The question is which of 10 films that contain gold has a work function of 3.09 eV, within 0.10 eV. I calculated candidates one at a time using revPBE in SIESTA.

For each candidate, the mean nearest-neighbour distance from earlier calculations is as follows.

```
candidate	crystal structure	film	mean nearest-neighbour distance (Å)
Ag2AuO6(001)	–	7 Å, Ag at the surface	2.107
NiCuAuPt3(100)	–	9 Å, Ni at the surface	2.582
LaMgAlAu(110)	F-43m	7.6 Å	3.008
Cu2AuO6(001)	–	7 Å, Cu at the surface	2.028
Mg6CdAu(10-11)	–	7 Å, Au at the surface	2.876
AuPd2(111)	–	7 Å, Pd at the surface	2.881
Ag2Au(0001)	CdI2 type	14.5 Å	2.959
InCuAuPt3(100)	–	9 Å, In at the surface	2.704
Fe2Au(111)	–	7 Å, Fe at the surface	2.785
CuAgAuPt3(100)	–	9 Å, Ag at the surface	2.713
```

Earlier results for films that contain gold show that those with a larger mean nearest-neighbour distance mostly have a smaller work function. I used this to guide the choice.

I began with CuAgAuPt3(100) and got 4.37 eV. That is too high, so next is a crystal with a larger mean nearest-neighbour distance: LaMgAlAu(110), with 3.008 Å. It gives 3.06 eV. That matches the target of 3.09 eV within the tolerance, so this crystal is the one, found after two runs.